**Adjusting biaxial strain in the (11-20) plane to set the in-plane stress of Zn2In2CdO6 (R3m)**

Target: an in-plane stress of 2.597 GPa (tolerance 0.300 GPa) for Zn2In2CdO6 (R3m), adjusted through the biaxial strain in the (11-20) plane. Method: SevenNet-l3i5, SevenNet 0.13.0. Within this data set, the setting takes the values -1.6, -0.8, +0.8 and +1.6 % only.

The first run, at -0.8 %, gives -1.244 GPa. It is known that more stretching needs more tensile stress. As the value so far is too low, the next run used +0.8 % and yielded 1.271 GPa.

The last two results, connected by a straight line, meet the target at about +1.64 %. At +1.6 %, the closest available setting, the result is 2.561 GPa. The result agrees with the target of 2.597 GPa within the tolerance, so no further runs were made.